Candidates among crystals that contain tantalum for a wanted volume per atom

I looked for a volume per atom of 15.0 Å³, within 0.2 Å³, among 15 crystals that contain tantalum. Each candidate was calculated in turn, using PET-OMat-S in UPET.

These are the known mean atomic masses of the candidates:

<table>
<tr><th>candidate</th><th>mean atomic mass (u)</th></tr>
<tr><td>Hf3Ta3BC5 (Cm)</td><td>96</td></tr>
<tr><td>Hf6TaB7 (C2/m)</td><td>95</td></tr>
<tr><td>TiTaNbMo3 (Cmm2)</td><td>102</td></tr>
<tr><td>TaV2 (cubic Laves)</td><td>94</td></tr>
<tr><td>TaVC2 (P-6)</td><td>64</td></tr>
<tr><td>TiTaAl3Ni3 (R3m)</td><td>61</td></tr>
<tr><td>Na2Ta3MnO8 (R3m)</td><td>55</td></tr>
<tr><td>Ta6AlNi (Pm-3)</td><td>146</td></tr>
<tr><td>TiTaRe2 (P4mm)</td><td>150</td></tr>
<tr><td>ZrTaGe2 (R-3m)</td><td>104</td></tr>
<tr><td>Ta2CrC2 (R-3m)</td><td>88</td></tr>
<tr><td>Ta2NbBiO10 (Pm)</td><td>59</td></tr>
<tr><td>Ta5NbC2N4 (Cm)</td><td>90</td></tr>
<tr><td>Ta4W2CN5 (Pm)</td><td>98</td></tr>
<tr><td>Ta3Al3C5 (P6_3/mmc)</td><td>62</td></tr>
</table>

I chose by mean atomic mass. In earlier results for crystals that contain tantalum, crystals with a higher mean atomic mass mostly have a larger volume per atom.

1. ZrTaGe2 came first, with a result of 19.3 Å³.
2. The value was too high, so the next candidate needed a lower mean atomic mass. Ta2NbBiO10 has 59 u. Its result was 15.1 Å³.

This one fits, so I stopped here.